We want to find the pressure at which NiCu2Ag3Sn2 (R3m) has a density of 9.61 g/cm³, give or take 0.06 g/cm³. To get there, we run PET-OMat-S in UPET. We can only run it at 0, 4, 8, 12 and 16 GPa, so those are the settings to pick from.

We start at 0 GPa and get 9.26 g/cm³.
The value so far is too low, and we know that pressure raises the density. That points us to 4 GPa, which gives 9.62 g/cm³.
So we're within the tolerance, and that ends the search.